The question here is which of 12 crystals of three elements has a band gap of 4.6 eV, within 0.1 eV, with the band gap calculated for one candidate at a time at the mBJ level in VASP. The geometries entering these calculations stem from an earlier relaxation with r2SCAN.

Each candidate's mean atomic mass, known from the outset, is collected in the table that follows.

```
candidate,mean atomic mass (u)
Y2Mg3P4 (P-43m),41.62
MgTiO3 (R-3),24.03
MgZnO2 (Pm),30.42
NaBiO3 (R-3),55.99
AlInO3 (R-3),37.96
Y3Al4N7 (C2/m),33.76
Be4CdS5 (R3m),30.88
CaTeO4 (Cmcm),38.61
InAlSb2 (P3m1),96.33
In2TeS (Fmmm),97.32
TaIrSn (half-Heusler),163.96
MgZnO2 (R3m),30.42
```

Among crystals of three elements, earlier results indicate that a higher mean atomic mass mostly goes together with a smaller band gap, which served as a guide in selecting the next candidate.

1. MgZnO2 (Pm) is taken as the first candidate and yields 3.5 eV.
2. Since the target is undershot, the next candidate is MgTiO3, whose mean atomic mass is lower at 24.03 u, and it returns 4.6 eV.

This value matches the target of 4.6 eV within the tolerance, so this crystal is the one sought.